## The pressure required for a chosen lattice parameter a in GdMgHgPt (F-43m)

Find the pressure for which the lattice parameter a of GdMgHgPt (F-43m) is 6.9225 Å, to within 0.0060 Å. The lattice parameter a comes from PBE calculations in the unnamed plane-wave code. The available settings are 0, 1.5, 3 and 4.5 GPa. There are no runs at any other setting.

First run, at 4.5 GPa: 6.8852 Å. Current value: too low. The physics says that pressure usually shortens the lattice parameters, so the next setting is 1.5 GPa, and it yields 6.9583 Å.

On a straight line through the last two results, the target sits at about 3.0 GPa. At 3 GPa, the nearest setting, we get 6.9203 Å. That is within the tolerance, so the search stops here.